A target mean nearest-neighbour distance among crystals of four elements

Among 11 crystals of four elements, which one reaches a mean nearest-neighbour distance of 2.1305 Å within 0.0300 Å? The mean nearest-neighbour distance is calculated for a single candidate at a time, using HSE06 in VASP 6.6.1.

The mean atomic mass needs no new calculation. The values for all candidates are these:

```
candidate,mean atomic mass (u)
Zn3Be2Se4S (R3m),56
MgGaInTe4 (I-4),103
GaBiTeO6 (P312),56
Ti2PdPtGe2 (P-4m2),90
ZnSiSbAs (C2),73
AlCdNO (Pmc2_1),42
Al3Ga2InAs6 (P3m1),65
Al2Ag2S3O (C2),48
NbAg3Te3Se (R3m),110
SrGe2PbO6 (R-3m),54
SrAu2SiS4 (I222),80
```

Earlier results for crystals of four elements show that those with a higher mean atomic mass mostly have a larger mean nearest-neighbour distance, and we use this to guide the choice.

Zn3Be2Se4S goes first, with a mean nearest-neighbour distance of 2.3010 Å.

That is too high, so next comes a crystal with a lower mean atomic mass: AlCdNO, whose mean atomic mass is 42 u. It gives 1.9225 Å.

A straight line through the last two results puts the target at a mean atomic mass of about 50 u. Of the candidates left, Al2Ag2S3O comes nearest (48 u), and it gives 2.1149 Å.

So this is the crystal in question, and no further candidates need to be checked.